**Searching crystals of space group C2/m for a target formation energy**

One at a time, candidates from 11 crystals of space group C2/m are calculated with SevenNet-0 in SevenNet until one shows a formation energy of −1.54 eV/atom, within 0.07 eV/atom.

The table below lists the mean nearest-neighbour distance of each candidate, taken from calculations made earlier.

```
candidate   mean nearest-neighbour distance (Å)
Ca2LaRuO6                                  2.10
Li2IrO3                                    1.88
Cu2AgPt                                    2.66
WMoSi4                                     2.61
CdSnO3                                     2.07
Zn4Te2SeS                                  2.70
Sc6AlInN8                                  2.19
TiCu                                       2.48
In2Ge2O7                                   1.84
Cu2PtRh                                    2.65
Ni2PtRh2Ru                                 2.62
```

The choice of candidates rests on earlier results for crystals of space group C2/m: in these, a larger mean nearest-neighbour distance usually comes with a higher formation energy. Zn4Te2SeS is taken first, with a result of −0.31 eV/atom. This is too high, so a crystal with a smaller mean nearest-neighbour distance comes next: Sc6AlInN8, with a mean nearest-neighbour distance of 2.19 Å. It gives −1.57 eV/atom. With this result the search is complete after two runs, and this crystal is the one sought.